Identifying a crystal with a specified band gap among crystals that contain tin

We looked for a band gap of 0.65 eV, within 0.10 eV, among 10 crystals that contain tin. One candidate at a time was calculated with HSE06@PBE in GPAW. Structural relaxation was carried out earlier with a separate method, r2SCAN.

The table below gives the known mean atomic mass for each candidate.

<table>
<tr><th>candidate</th><th>structure</th><th>mean atomic mass (u)</th></tr>
<tr><td>K2SnBr6</td><td>P4/mnc</td><td>75</td></tr>
<tr><td>GeSnO4</td><td>I4_1/a</td><td>43</td></tr>
<tr><td>BaSrHfSnO6</td><td>P2/m</td><td>62</td></tr>
<tr><td>Cd4SiSnO8</td><td>P2/m</td><td>52</td></tr>
<tr><td>SiGe2SnO8</td><td>Pmmn</td><td>35</td></tr>
<tr><td>Si18GeSn</td><td>Cm</td><td>35</td></tr>
<tr><td>Sn4Se3S5</td><td>R3m</td><td>73</td></tr>
<tr><td>GeSnTe2</td><td>R-3m</td><td>112</td></tr>
<tr><td>HfSiSn2O8</td><td>Pmmm</td><td>48</td></tr>
<tr><td>Ge3SnO8</td><td>C2/m</td><td>39</td></tr>
</table>

In earlier results for crystals that contain tin, crystals whose mean atomic mass is higher mostly have a smaller band gap. We rely on this trend when selecting candidates.

The first candidate was SiGe2SnO8, with a band gap of 3.72 eV.

The last result exceeded the target. We therefore moved to a higher mean atomic mass and calculated K2SnBr6 (75 u), obtaining 2.64 eV.

With the result above the target, we turned to GeSnTe2, whose mean atomic mass of 112 u is higher. It yielded 0.48 eV.

The search ended without a match. Given the results so far and the rule that guided the search, the wanted crystal should have a mean atomic mass between 75 u and 112 u. None of the untried candidates falls within this interval. The closest result was that of GeSnTe2, at 0.48 eV.